Using UPET with PET-OMat-S, we determined which biaxial strain in the (001) plane brings the density of SiSn (Cm) to 4.07 g/cm³, allowing a deviation of 0.01 g/cm³. Runs are available at -1.5, -1, -0.5 and 0 % and at no other settings.

At 0 %, the calculated value is 4.01 g/cm³.

Because stretching a crystal usually lowers its density, a result that is too low points towards -1 %. The calculation at that setting gives 4.06 g/cm³. With the target of 4.07 g/cm³ now matched within the tolerance, the search ends after two runs.